The goal here is to find the biaxial strain in the (10-10) plane at which MgCd2S3 (P6_3mc) has an in-plane stress of 1.09 GPa, within 0.20 GPa. We answer this with PBE, using VASP 6.6.1. The runs can only be made at the following settings: -2, -1, +1 and +2 %.

The first run, at +2 %, gives 1.54 GPa.

We know that more stretching needs more tensile stress. With the current value too high, this points to +1 % as the next setting, which gives 0.76 GPa. The target 1.09 GPa lies between the results for +1 % and +2 %, which are neighbouring settings, but neither result is within the tolerance. The closest is +1 %, with 0.76 GPa. A straight line between the two results reaches the target at about +1.4 %.